### Volume per atom of MgSiO3 (Cmcm) as a function of strain along [100] under uniaxial stress

The aim was to find the strain along [100] under uniaxial stress for which the volume per atom of MgSiO3 (Cmcm) equals 8.17 Å³ within 0.01 Å³. All runs used r2SCAN+D3(BJ) in VASP 6.6.1. Calculations are available only at the following settings: -1.2, 0, +1.2 and +2.4 %.

At 0 %, the calculation gives 8.01 Å³. Because stretching a crystal usually gives it more volume, a value that is too low indicates on which side the target lies. The next run was therefore made at +2.4 % and yielded 8.17 Å³. This lies within the tolerance of the target value, and the search therefore stops here.